# Search among crystals with the Heusler structure that contain silver for a given formation energy

Among 12 crystals with the Heusler structure that contain silver, a crystal with a formation energy of −0.1418 eV/atom is sought, within a tolerance of 0.0300 eV/atom. Each candidate is calculated in turn, with PET-MAD-S 1.6 in UPET. For each candidate, the mean nearest-neighbour distance is available from earlier work and is summarised here.

```
candidate  mean nearest-neighbour distance (Å)
ScAlAg2                                   2.84
ZnAg2Sn                                   2.90
ScCdAg2                                   2.91
LiAg2Sn                                   2.86
ScInAg2                                   2.92
NbAgRu2                                   2.70
Ca2AgSb                                   3.27
MgScAg2                                   2.91
Cu2AgSn                                   2.73
LiCdAg2                                   2.83
Ag2PdSn                                   2.85
Ba2AgSb                                   3.61
```

In earlier work on crystals with the Heusler structure that contain silver, crystals with a larger mean nearest-neighbour distance have mostly shown a lower formation energy. The next candidate is chosen with this in mind. Starting with LiAg2Sn, the result was −0.1975 eV/atom. Too low. Following the rule of thumb, ScAlAg2 was chosen next for its smaller mean nearest-neighbour distance of 2.84 Å, and it gave −0.3251 eV/atom. For ScAlAg2, the result moved in the wrong direction. This shows that the mean nearest-neighbour distance is not all that matters. The search continues with the remaining candidates. As the value is too low, the search moved to a smaller mean nearest-neighbour distance, choosing NbAgRu2 (2.70 Å). The calculation gave 0.0924 eV/atom. A linear estimate from the last two results placed the target at a mean nearest-neighbour distance of about 2.78 Å. The nearest candidate left was Cu2AgSn (2.73 Å), which gave 0.0855 eV/atom. Too high. Following the rule of thumb, LiCdAg2 was chosen next for its larger mean nearest-neighbour distance of 2.83 Å, and it gave −0.1576 eV/atom. The result matches the target of −0.1418 eV/atom, so this is the crystal that was looked for. The search took five runs.